For Ga2SeS (P-6m2), the mean nearest-neighbour distance should come to 2.4062 Å, within 0.0010 Å, and the task is to find the pressure that does this. Calculations are made with PBE+D3(BJ) in VASP. Runs are possible only at the following settings: 0, 1, 2 and 3 GPa.

Starting at 2 GPa, the calculation gives 2.3875 Å. So far the result is too low. It is known that pressure usually brings the atoms closer together. That points to 0 GPa as the next setting, and it gives 2.4064 Å. This lies within the tolerance of the target, so the search ends here.